I looked for the strain along [010] under uniaxial stress that brings the volume per atom of Bi3Se4Br (C2/m) to 28.084 Å³, within 0.010 Å³, using SevenNet-l3i5+D3(BJ) in SevenNet and trying one setting after another. Bear in mind that the calculations can be set up at -1.6, -0.8, 0, +0.8 and +1.6 % and at no other settings.

I started at 0 % and got 28.222 Å³.

The value so far was too high, and since stretching a crystal usually gives it more volume, the next setting had to lie on the side that corrects this. I chose -1.6 %, which gave 28.089 Å³. Since this lies within the tolerance, the search was complete after two runs.